Searching crystals of three elements for a wanted maximum zone-centre phonon frequency without LO shift

Sought is a crystal among 12 crystals of three elements whose maximum zone-centre phonon frequency without LO shift lies within 30 cm⁻¹ of 421 cm⁻¹. Calculations use r2SCAN+D3(BJ) in the unnamed code, one candidate after another. The volume per atom of each candidate is known from earlier calculations:

| candidate | structure | volume per atom (Å³) |
|---|---|---|
| HfZnO3 | R-3 | 11.4 |
| LuSbO4 | I4_1/a | 12.0 |
| CeTeO | half-Heusler | 24.9 |
| CeSeO | half-Heusler | 20.5 |
| YInO3 | R32 | 13.6 |
| SnBr2F2 | Cmmm | 27.6 |
| MgGeP2 | I-42d | 21.7 |
| Al2Cd2Se5 | P-3m1 | 24.3 |
| TiSiO4 | Cmmm | 9.0 |
| Bi4TeSe5 | Cm | 30.4 |
| PaBr3O | C2/m | 29.1 |
| LiWO3 | R-3c | 10.3 |

Since earlier results for crystals of three elements mostly pair a larger volume per atom with a lower maximum zone-centre phonon frequency without LO shift, this trend directs the search. Candidate one, LuSbO4, has a maximum zone-centre phonon frequency without LO shift of 747 cm⁻¹. That is too high, so a crystal with a larger volume per atom comes next: MgGeP2, with a volume per atom of 21.7 Å³. It gives 397 cm⁻¹. That matches the target of 421 cm⁻¹, and the search stops after two runs.